The objective is a density of 6.309 g/cm³ for Ti2NbWO8 (Imm2), to within 0.007 g/cm³, by adjusting the strain along [010] under uniaxial stress. Each run is a PET-MAD-S 1.6 calculation in UPET 0.3.1. Calculations are available only at the following settings: -1, 0, +1 and +2 %.

The search begins at +2 %, which gives 6.215 g/cm³. With the result too low, the next setting is chosen on the side indicated by physics: stretching a crystal usually lowers its density. The run at +1 % returns 6.255 g/cm³. Drawing a straight line through the two most recent results gives an estimate of about -0.4 %. At 0 %, the nearest setting available, the value is 6.293 g/cm³. The direction was correct but the step too short. Continuing to -1 % gives 6.327 g/cm³. The search ends without a setting that satisfies the tolerance. Between the adjacent settings -1 % and 0 % the result crosses 6.309 g/cm³, but neither value is close enough. Of the two, 0 % comes closest with 6.293 g/cm³. Interpolating linearly, the target would be reached at about -0.5 %.